Calculations with PBE in VASP are used to find the pressure at which GeBi2Te2Se2 (I-4m2) has a lattice parameter c of 11.95 Å, within 0.03 Å. Calculations can be performed at 0, 2, 4 and 8 GPa only.

The initial run is made at 0 GPa and gives 12.18 Å. 4 GPa is chosen next because the value is too high and pressure usually shortens the lattice parameters. The calculation returns 11.81 Å. Drawing a straight line through the last two results puts the target near 2.5 GPa. The next run uses 2 GPa and gives 11.97 Å. That lies within the tolerance, which ends the search.